The question is which of 12 crystals that contain caesium reaches a band gap of 2.17 eV within 0.08 eV. Calculations with r2SCAN in the unnamed code address one candidate at a time.

The formation energy of each candidate is known from earlier calculations:

```
candidate         structure  formation energy (eV/atom)
CsTl3Sn2Cl12          P-4m2                      -1.385
CsWSbO6                Imma                      -2.103
CsRbO2                 Imm2                      -1.131
Cs3NbO8               I-42m                      -1.540
Cs2CuAuO2              C2/m                      -1.004
CsSe2O6               Fd-3m                      -0.726
CsNiCl3            P6_3/mmc                      -1.620
Cs4Ca4SbAs2P           I4mm                      -1.035
Cs2Pb2IBr2Cl3          Pmm2                      -1.624
Cs2PbO3                Cmcm                      -1.359
Cs2PtClF5              I4mm                      -2.241
CsNaSe         half-Heusler                      -1.081
```

Earlier results for crystals that contain caesium show that those with a higher formation energy mostly have a smaller band gap. This guides the choice of candidates.

The first candidate is CsNiCl3, with a band gap of 2.34 eV. Too high. Next is Cs3NbO8, with the higher formation energy of -1.540 eV/atom, giving 3.38 eV. For Cs3NbO8 the result moved the wrong way. This shows that formation energy alone does not determine the outcome. The search continues. A candidate with a higher formation energy should bring the value down. The next one is Cs2CuAuO2, whose formation energy is -1.004 eV/atom, and it gives 1.35 eV. From a straight line through the last two points, the target corresponds to a formation energy of about -1.221 eV/atom. CsRbO2, at -1.131 eV/atom, comes nearest among those left and yields 2.17 eV. With a target of 2.17 eV, this crystal meets the criterion, and no further crystals are needed.